We have 10 crystals of space group P1 and want one with a minimum direct gap of 4.66 eV, within 0.20 eV. The minimum direct gap is calculated for one candidate at a time, with r2SCAN using the unnamed plane-wave code.

Each candidate's volume per atom has been calculated before, and the values are summarised below.

```
candidate,volume per atom (Å³)
Si2GeSnO8,15.2
Ba3SrMo4O16,16.2
TaNbSe5,26.9
TaNbO5,12.8
TaNbS5,23.2
Zn2HgS3,19.6
YAl6InO12,10.8
PtSi3P2,17.1
Be4Se3S5,19.2
Si3GeO8,17.5
```

Since earlier results for crystals of space group P1 show that a larger volume per atom mostly goes with a smaller minimum direct gap, we can use the volume per atom to guide the choice. The search starts with Si2GeSnO8, which gives 3.92 eV. Below the target: a smaller volume per atom is needed, and TaNbO5, at 12.8 Å³, gives 3.22 eV. The result for TaNbO5 moved away from the target, against the rule of thumb. So the volume per atom is not all that counts. The search continues. As the value falls short of the target, a crystal with a smaller volume per atom is chosen next. This is YAl6InO12, at 10.8 Å³, and the result is 4.58 eV. YAl6InO12 meets the target with 4.58 eV. The search took three runs.